Finding the biaxial strain in the (0001) plane that gives Mg2SiGeO6 (R3) a target density

The target is a density of 4.503 g/cm³ for Mg2SiGeO6 (R3), with a tolerance of 0.010 g/cm³, and the setting to be varied is the biaxial strain in the (0001) plane. The calculations are done with PBEsol in Quantum ESPRESSO. It should be kept in mind that the runs are restricted to the settings -2, -1, 0, +1 and +2 %.

As a starting point, a run at 0 % yields 4.371 g/cm³. So far the value is too low. Since stretching a crystal usually lowers its density, the next setting should lie on the side that corrects this, and −2 % was chosen. It gave 4.504 g/cm³. This result lies close enough to the target, so no further runs are needed.